Which of 10 crystals of space group Cmc2_1 has a formation energy of -1.2300 eV/atom, within 0.1000 eV/atom? To find out, I calculated the formation energy for one candidate at a time. I used r2SCAN in GPAW 26.7.0. For each candidate, the mean nearest-neighbour distance is already known from earlier work. The table shows these values.

| candidate | mean nearest-neighbour distance (Å) |
|---|---|
| TaInO4 | 1.956 |
| Na6ZnSe2S2 | 2.632 |
| Cs2Se3 | 2.867 |
| Si2N2O | 1.670 |
| La3AlO6 | 2.069 |
| Cs2S3 | 2.636 |
| Cs2Te3 | 3.213 |
| LaY2AlO6 | 2.003 |
| BaSrCuP2 | 2.646 |
| Li2S3 | 2.262 |

Among crystals of space group Cmc2_1, a larger mean nearest-neighbour distance mostly goes with a higher formation energy. This is known from earlier results. It helps us choose the next candidate. The first candidate is Cs2S3. Its formation energy comes out as -1.0161 eV/atom. This is too high. The next choice is Na6ZnSe2S2, which has a smaller mean nearest-neighbour distance of 2.632 Å. Its result is -1.2331 eV/atom. This crystal meets the target. No further candidates need to be checked.